### Screening of crystals of space group I4/mmm that contain platinum by maximum zone-centre phonon frequency without LO shift

This section describes a search among 10 crystals of space group I4/mmm that contain platinum for a maximum zone-centre phonon frequency without LO shift of 247.3 cm⁻¹, with a tolerance of 6.0 cm⁻¹. Calculations are performed with PBEsol in the unnamed plane-wave code, one candidate at a time.

Values of mean nearest-neighbour distance from earlier calculations are given for each candidate in the following table.

```
candidate  mean nearest-neighbour distance (Å)
Ta2PtRu                                 2.7881
Cu2AgPt                                 2.6218
Pt2Si                                   2.4635
NbPt2                                   2.7387
MgPd2Pt5                                2.7413
Cu2PtRh                                 2.6050
Al4Pt                                   2.7326
NbAl5Pt2                                2.5947
Pt3Re                                   2.7323
V8Pt                                    2.5353
```

In earlier results for crystals of space group I4/mmm that contain platinum, the maximum zone-centre phonon frequency without LO shift is mostly lower when the mean nearest-neighbour distance is larger. The selection of candidates is based on this. As the first candidate, Al4Pt is calculated, and its maximum zone-centre phonon frequency without LO shift comes out as 329.4 cm⁻¹. This result is above the target, so a crystal with a larger mean nearest-neighbour distance is taken next: Ta2PtRu, whose mean nearest-neighbour distance is 2.7881 Å. It gives 207.6 cm⁻¹. A linear estimate from the last two results places the target near a mean nearest-neighbour distance of 2.7700 Å. The closest remaining candidate is MgPd2Pt5, at 2.7413 Å, which yields 299.4 cm⁻¹. The search was concluded without a match after three runs. Based on the results obtained and the rule used to guide the search, the sought crystal is expected to have a mean nearest-neighbour distance between 2.7413 Å and 2.7881 Å, but none of the untried candidates falls within this range. The closest result was obtained for Ta2PtRu, with 207.6 cm⁻¹.